I want the strain along [100] under uniaxial stress at which the density of MnFe2Ni5Pt4 (Pmmm) reaches 13.85 g/cm³, within 0.01 g/cm³. I calculate it with PBEsol in VASP. I have no settings other than -2, -1, 0, +1 and +2 % to work with.

I begin with 0 % and get 13.81 g/cm³. So far the result is too low. I know that stretching a crystal usually lowers its density. That points to -2 %, and there I got 13.88 g/cm³. The last two points, joined by a straight line, put the target near -1.1 %. Closest available: -1 %. It gives 13.84 g/cm³. This result is within the tolerance, so no further runs are needed.